We looked for the pressure that brings the volume per atom of InAuCl4 (C2/m) to 25.167 Å³ (tolerance 0.100 Å³), calculating with PET-OMat-S+D3(BJ) in UPET 0.3.1. The settings open to us are limited to 0, 0.5, 1 and 2 GPa.

The first run, at 2 GPa, gives 23.529 Å³. So far the result is too low, and pressure lowers the volume per atom. That points to 0.5 GPa, which gives 25.216 Å³. That is within the tolerance of the target, so the search stops here.